**Finding a wanted Debye temperature within crystals of space group P3m1 that contain carbon**

Which of 14 crystals of space group P3m1 that contain carbon has a Debye temperature of 790.97 K, within 10.00 K? To answer this, SevenNet-0 calculations in SevenNet 0.13.0 were run for one candidate at a time. The mean atomic mass of each candidate was already known and is listed below.

```
candidate   mean atomic mass (u)
Si7SnC8                       26
HfTa2CN2                      97
TaNbC                         95
Zr2Cr2SiC3                    44
TiNbCN                        42
Ta2WCN2                       98
Zr4Hf2P5C                     74
TaNb3CN3                      64
Ta2NbVC2                      88
Hf2TiCN2                      74
NbSiC2                        36
Nb2WCN2                       68
TiWC                          81
Ti2Si3C5                      24
```

The search drew on earlier results for crystals of space group P3m1 that contain carbon, in which a higher mean atomic mass mostly coincided with a lower Debye temperature.

Candidate 1, Ta2WCN2, gave a Debye temperature of 408.90 K. The result lay below the target. The next candidate, Si7SnC8, had a lower mean atomic mass (26 u) and gave 791.99 K. With this result inside the tolerance, the crystal was identified and no further candidates were examined. The search used two runs.